# Tuning the density of TiN (rock salt) by share of N replaced by C

The aim is to find the share of N replaced by C that brings the density of TiN (rock salt) to 5.449 g/cm³, to within 0.030 g/cm³. Calculations use PBEsol in VASP. We can run at 0, 33.3, 66.7 and 100 % only.

We start at 100 % and obtain 5.021 g/cm³.

Starting from an extreme setting left just one direction open once the first value proved too low. Next in line is 33.3 %, which yields 5.352 g/cm³.

Linearly, the last two runs point to about 14 %. Running at 0 %, the nearest available, yields 5.523 g/cm³.

Since 5.449 g/cm³ falls between the results for the neighbouring settings 0 % and 33.3 %, and neither is within the tolerance, the search stops here. The nearer result is that of 0 %, 5.523 g/cm³. A straight line between the two reaches the target at roughly 14 %.

The following table gives each run in turn, from first to last.

| share replaced (%) | density (g/cm³) |
|---|---|
| 100 | 5.021 |
| 33.3 | 5.352 |
| 0 | 5.523 |